We search 11 single layers for an ionisation energy of 6.140 eV, within 0.100 eV, calculating one candidate at a time with HSE06@PBE in GPAW. The calculations use crystal structures that had already been relaxed with another method, PBEsol.

Each candidate has already had its band gap calculated, and these earlier results are summarised below.

| candidate | band gap (eV) |
|---|---|
| Pt2Se3S | 2.02 |
| ZrHfO4 | 6.52 |
| In2Te5 | 1.68 |
| ZrHf2Se4S2 | 1.40 |
| WMoTe2Se2 | 1.78 |
| ZnBr2 | 4.74 |
| SrBiO2F | 2.12 |
| HgGeCl6 | 3.80 |
| Sb2BrClO2 | 2.77 |
| SrBiTe2F | 0.93 |
| ZnTeO4 | 3.79 |

To decide which candidate to try, we rely on earlier results for single layers, in which those with a larger band gap mostly also have a higher ionisation energy.

The search starts with ZrHfO4, for which the result is 9.056 eV. The result is too high, so we pick ZnTeO4, which has a smaller band gap of 3.79 eV. Its calculation gives 9.582 eV. This goes against the rule of thumb, since ZnTeO4 lands further from the target. Other things than the band gap matter too, and the search carries on. Since the result is above the target, we turn to a crystal with a smaller band gap, namely SrBiTe2F (0.93 eV). It gives 5.325 eV. The linear estimate from the last two results is a band gap of roughly 1.48 eV. Among those left, ZrHf2Se4S2, at 1.40 eV, is nearest, and its calculation gives 6.074 eV. This crystal satisfies the target of 6.140 eV, which ends the search.